Calculations with the unnamed plane-wave code at the PBEsol level are employed to determine the share of Si replaced by Ge at which the maximum zone-centre vibration frequency of Si3SnO8 (C2) equals 905.0 cm⁻¹ within 10.0 cm⁻¹. It should be kept in mind that the available settings are limited to 0, 33.3, 66.7 and 100 %.

Starting at 33.3 %, one obtains 1127.3 cm⁻¹. The result exceeds the target, but one run alone does not reveal which way to move, so a further calculation at 100 % follows and gives 898.0 cm⁻¹. Since this meets the target of 905.0 cm⁻¹ within the tolerance, the search ended here, having required two runs in all.